Determination of the strain along [1-100] under uniaxial stress at which Ga3InSe2S2 (P3m1) attains a given uniaxial stress

For Ga3InSe2S2 (P3m1), the uniaxial stress depends on the strain along [1-100] under uniaxial stress. The aim is to find the setting that gives 2.21 GPa within a tolerance of 0.20 GPa, and PBE+D3(BJ) calculations in the unnamed code are used for this. It is assumed that runs are possible at -3, -1.5, +1.5 and +3 % and at no other settings.

The search is begun at +1.5 %, where 1.20 GPa is found.

The next setting is fixed by the observation that more stretching needs more tensile stress. As the present value is too low, the run is made at +3 %. It gives 2.33 GPa.

The required value, 2.21 GPa, is reproduced within the tolerance, and the search is concluded.